The aim is to find the strain along [100] under uniaxial stress at which HfTa2NbC4 (Cmmm) has a uniaxial stress of -15.59 GPa, to within 1.00 GPa. Calculations were carried out with PBE in GPAW. Runs can be carried out at -3, -1.5, +1.5 and +3 % and at no other settings.

The search begins at +1.5 %, where the result is 6.72 GPa. The result up to this point is too high. Given that more stretching needs more tensile stress, the setting -3 % is taken next, and it gives -15.53 GPa. This result is close enough to the target, within the stated tolerance, and the search ends at this point.